**Finding a crystal with a chosen volume per atom among crystals that contain silver**

Using r2SCAN in the unnamed code, we work through 10 crystals that contain silver, one at a time, in search of a volume per atom of 18.647 Å³ within 0.700 Å³.

For all candidates, the mean atomic mass is known in advance, as the following table shows.

| candidate | structure | mean atomic mass (u) |
|---|---|---|
| Al4Ni3Ag | P4/mmm | 49 |
| VAgS3 | R3c | 51 |
| AgCl | P6_3/mmc | 72 |
| GaAgTe2 | I-42d | 108 |
| Ag2SnTe2Se | Cmc2_1 | 111 |
| TlAgTe | Cmcm | 147 |
| Al5Ag | C2/m | 40 |
| In2CuAg | Pmmm | 100 |
| Cu2AgIr | P3m1 | 107 |
| LiTa2AgO6 | R32 | 57 |

Among crystals that contain silver, a higher mean atomic mass mostly goes with a larger volume per atom, according to earlier results. The search uses this to pick the next candidate.

We begin with Al5Ag, which gives 16.282 Å³. This is too low, so we turn to a crystal with a higher mean atomic mass: VAgS3, with 51 u, which gives 18.929 Å³. The result matches the target within the tolerance, which identifies this crystal as the one sought.